Tuning the electron affinity of AlN (zinc blende) by thickness of a film with (110) faces

At which thickness of a film with (110) faces does the electron affinity of AlN (zinc blende) come to 2.49 eV, to within 0.02 eV? This question is addressed through BLYP calculations carried out in SIESTA. Before the present calculations, r2SCAN had been used to relax the crystal structures. It should be noted that results can be obtained only at 6.2, 9.3, 12.4 and 15.5 Å.

The initial run was made at 6.2 Å and produced 2.71 eV. The first run used the setting at one end of the range, and its value came out too high. That leaves only the settings on one side, so 12.4 Å is tried next. It gives 2.38 eV. The target is bracketed by the runs at 6.2 Å and 12.4 Å. An intermediate setting, 9.3 Å, gives 2.49 eV. This lies within the tolerance of the target, and the search is concluded after three runs.